Using r2SCAN in VASP, runs on Na2AsPH8O10 (Pm) are made at several values of pressure until the lattice parameter b comes to 6.9027 Å, within 0.0100 Å. It should be recorded that runs were possible at 0, 3, 6 and 9 GPa and at no other settings.

At 0 GPa, the result was 6.9864 Å.

Given that pressure usually shortens the lattice parameters, a value that is too high indicates on which side the next setting should lie. Accordingly, 6 GPa was chosen and gave 6.8391 Å.

The last two results, joined by a straight line, indicate roughly 3.4 GPa. At 3 GPa, the closest setting, the result was 6.9010 Å.

This result falls within the accepted tolerance around the target of 6.9027 Å. No further setting was tested.